Finding the biaxial strain in the (0001) plane that gives LaYBr3Cl3 (P-6) the wanted volume per atom

For LaYBr3Cl3 (P-6), we want the biaxial strain in the (0001) plane at which its volume per atom equals 28.77 Å³ within 0.03 Å³. Runs with PBE in VASP settle this. The settings available for the runs were 0, +0.75, +1.5 and +2.25 %, and no others.

We start at 0 %, which gives 28.09 Å³. The value so far is too low. Since stretching a crystal usually gives it more volume, the next setting should lie on the side that corrects this, so we try +0.75 %, which gives 28.31 Å³.

A straight line through the last two runs reaches the target at about +2.32 %. The nearest available setting is +2.25 %, which gives 28.77 Å³. Since the result now agrees with the target within the tolerance, no further runs are needed.